The exercise asked which of 11 crystals that contain niobium had a density of states near the Fermi level of 0.82 states/eV per atom, within 0.04 states/eV per atom. The density of states near the Fermi level was calculated with PBE in ABINIT, one candidate at a time.

From earlier calculations, the mean nearest-neighbour distance was available for all candidates, as shown here.

| candidate | mean nearest-neighbour distance (Å) |
|---|---|
| TaNb (P4/mmm) | 2.7651 |
| Ti2NbGe6 (C222) | 2.6811 |
| NbRu (CsCl type) | 2.7486 |
| TiNbRu2 (P4/mmm) | 2.6835 |
| YNb (Cm) | 2.9051 |
| NbWMo2 (P2/m) | 2.7609 |
| NbMo (CsCl type) | 2.7960 |
| Hf2NbC2N (P3m1) | 2.2603 |
| Ta3NbC4 (P4/mmm) | 2.2292 |
| NbC (NiAs type) | 2.2435 |
| NbCu (WC type) | 2.7660 |

Among crystals that contain niobium, earlier results showed that the density of states near the Fermi level was mostly higher where the mean nearest-neighbour distance was larger. The search followed this trend. Starting with YNb, we found a density of states near the Fermi level of 1.34 states/eV per atom. Being too high, the result led to the choice of TiNbRu2, a crystal with a smaller mean nearest-neighbour distance of 2.6835 Å, which yielded 0.80 states/eV per atom. This crystal fell within the tolerance, so the search was complete after two runs.